## Choosing the biaxial strain in the (11-20) plane for a target density in Zn3BeS4 (P3m1)

We want to know at what biaxial strain in the (11-20) plane the density of Zn3BeS4 (P3m1) comes to 3.757 g/cm³, give or take 0.009 g/cm³. To find out, we run PBEsol in VASP 6.6.1. Runs can only be done at the following settings: -2, -1, 0, +1 and +2 %.

The first setting is 0 %, which gives 3.846 g/cm³. A value that is too high has to be corrected, and because stretching a crystal usually lowers its density, the correction means going to +1 %. That run gives 3.801 g/cm³.

Fitting a straight line to the last two points gives about +2.0 %. The closest setting we can use is +2 %, with a result of 3.754 g/cm³. This is within the tolerance of the target, so the search stops here.

The following table gives each run mentioned so far, in the order in which it was made.

```json
[
  {"strain (%)": 0, "density (g/cm³)": 3.846},
  {"strain (%)": 1, "density (g/cm³)": 3.801},
  {"strain (%)": 2, "density (g/cm³)": 3.754}
]
```